Which of 15 films that contain silver has a work function of 4.08 eV, within 0.04 eV? The work function is calculated with PBEsol in GPAW 26.7.0, one candidate at a time. Values of the mean nearest-neighbour distance are available for all candidates from earlier calculations. They are set out in the following table.

| candidate | crystal structure | film | mean nearest-neighbour distance (Å) |
|---|---|---|---|
| AlCuAg2(100) | I-4m2 | 7.7 Å | 2.67 |
| Al5Cu3Ag2(010) | C2/m | 8.3 Å | 2.51 |
| Zr2Ag(001) | I4/mmm | 17.9 Å | 2.97 |
| InAg(110) | – | 10 Å, Ag at the surface | 2.80 |
| InAg3(10-10) | P-3m1 | 10.4 Å | 2.82 |
| Al5Ag(100) | C2/m | 7.0 Å | 2.83 |
| LiGaAg2(110) | Heusler | 4.4 Å | 2.70 |
| ScAg(110) | – | 10 Å, Sc at the surface | 2.83 |
| CuAg3(10-10) | – | 10 Å, Cu at the surface | 2.69 |
| MgCdAg(001) | – | 10 Å, Cd at the surface | 2.83 |
| Li3Ag2(11-20) | – | 8 Å, Ag at the surface | 2.63 |
| AlAg(11-20) | R-3m | 10.2 Å | 2.72 |
| NiCu4Ag2(001) | – | 8 Å, Ag at the surface | 2.49 |
| LiGa4AgIr2(110) | – | 8 Å, Ag at the surface | 2.57 |
| InCuAg2(100) | I-4m2 | 4.0 Å | 2.69 |

For films that contain silver, a smaller work function has mostly been found together with a larger mean nearest-neighbour distance in earlier results, and candidates are chosen on this basis.

The search is begun with InAg3(10-10), for which 4.24 eV is obtained.

The value exceeds the target. Next, Al5Ag(100) is chosen for its larger mean nearest-neighbour distance (2.83 Å), and 4.06 eV is obtained.

This is the crystal that was sought, and the search ends after two runs.